To find where the volume per atom of Ce2CdHgO6 (R32) equals 15.24 Å³ within 0.02 Å³, we vary the biaxial strain in the (11-20) plane and calculate each setting with PBEsol in VASP 6.6.1. We compute this quantity only at 0, +1.2, +2.4 and +3.6 %.

At 0 %, the calculation yields 15.09 Å³.

Because stretching a crystal usually gives it more volume and the present value is too low, we choose +1.2 % as the next setting. It gives 15.24 Å³. The result meets the tolerance, and no further runs are needed.